Among 11 crystals that contain cadmium, we want the one whose minimum direct gap lies within 0.09 eV of 0.76 eV. We calculate the minimum direct gap for one candidate at a time with r2SCAN, using GPAW 26.7.0. Before these calculations, all structures had been relaxed with PBEsol.

We already have the mean atomic mass for all candidates, as listed here.

| candidate | structure | mean atomic mass (u) |
|---|---|---|
| Al2CdS4 | spinel | 42.09 |
| Cd3SeS2 | P3m1 | 80.05 |
| BeCd3Se2S2 | P3m1 | 71.04 |
| In2CdS4 | spinel | 67.18 |
| CdAs2O6 | P-31m | 39.81 |
| LiCdF3 | cubic perovskite | 35.27 |
| MgCd2SeS2 | P3m1 | 65.37 |
| CdPb2Se3 | P-3m1 | 127.29 |
| Cd4HgTe5 | I-4 | 128.82 |
| ZnCdSeS | P3m1 | 72.21 |
| CdPbTeSe | P3m1 | 131.55 |

For crystals that contain cadmium, previous results indicate that the minimum direct gap mostly falls as the mean atomic mass rises: a higher mean atomic mass tends to mean a smaller minimum direct gap. The choice of candidate follows this trend.

Run 1: Cd3SeS2, giving 1.19 eV. Since the value is too high, the next choice is CdPb2Se3, whose mean atomic mass of 127.29 u is higher. It yields 0.80 eV. This crystal meets the target of 0.76 eV within the tolerance, so it is the one we were looking for, found after two runs.